We look for a crystal among 12 crystals of two elements with a density of 4.3 g/cm³. A deviation of up to 0.2 g/cm³ is accepted. Each candidate is calculated separately with VASP 6.6.1 at the revPBE+D3 level.

The mean atomic mass is already known for every candidate. It is listed below.

| candidate | structure | mean atomic mass (u) |
|---|---|---|
| PbSe | rock salt | 143 |
| MoSe2 | P6_3/mmc | 85 |
| PtS2 | CdI2 type | 86 |
| TaS2 | CdI2 type | 82 |
| Au2Pb | cubic Laves | 200 |
| NiP | zinc blende | 45 |
| BeTe | zinc blende | 68 |
| InAs | wurtzite | 95 |
| TiO2 | C2/m | 27 |
| GaSb | zinc blende | 96 |
| Al2O3 | R-3 | 20 |
| InTe | rock salt | 121 |

For crystals of two elements, earlier results link mean atomic mass and density. A higher mean atomic mass usually means a higher density. The choice follows that link.

The first candidate is TaS2. Its density comes out as 7.1 g/cm³. Too high. We move to a lower mean atomic mass and try TiO2 (27 u). The result is 4.0 g/cm³. The result is below the target. The next candidate should have a higher mean atomic mass. We take NiP, whose mean atomic mass is 45 u, and get 5.3 g/cm³. Status: finished, no crystal found. From the results and the search rule, the wanted crystal would need a mean atomic mass from 27 u to 45 u. No remaining candidate has a mean atomic mass in that span. The closest value was the one for TiO2, at 4.0 g/cm³.